### Pressure needed to reach a target volume per atom in Hf4WSi5 (R-3m)

The task is to find the pressure at which Hf4WSi5 (R-3m) has a volume per atom of 17.90 Å³, to within 0.07 Å³. The calculations use r2SCAN in VASP. The runs were limited to 0, 3, 6, 9 and 12 GPa, and any answer has to be chosen from among these settings.

At 9 GPa, the starting point, the result is 17.25 Å³. Because pressure lowers the volume per atom, a result that is too low tells us which side to search on. The next run uses 6 GPa and gives 17.56 Å³. A straight line through the last two runs reaches the target at about 2.7 GPa. The nearest available setting is 3 GPa, which gives 17.91 Å³. The value is within the tolerance, which completes the search after three runs.